At which biaxial strain in its plane does the film height of TlBr (single layer) reach 3.283 Å, within 0.007 Å? Calculations with PW91 in GPAW answer this. Calculations can be done for 0, +0.8, +1.6 and +3.2 % and for no other setting.

First run: at +3.2 %, the value is 3.210 Å. The first run at an extreme setting gave a value that was too low. This leaves settings on one side only. We therefore try +1.6 %. The result is 3.261 Å.

A linear estimate from the last two runs points to about +0.91 %. We run at +0.8 %, the closest setting available. The result is 3.296 Å. Neither +0.8 % nor +1.6 % gives a result within the tolerance. Their results lie on either side of 3.283 Å. Of the two, +0.8 % comes closer, with 3.296 Å. A straight line through both results meets the target at about +1.10 %.

The table gives each run in the sequence in which it was done.

| strain (%) | height (Å) |
|---|---|
| 3.2 | 3.210 |
| 1.6 | 3.261 |
| 0.8 | 3.296 |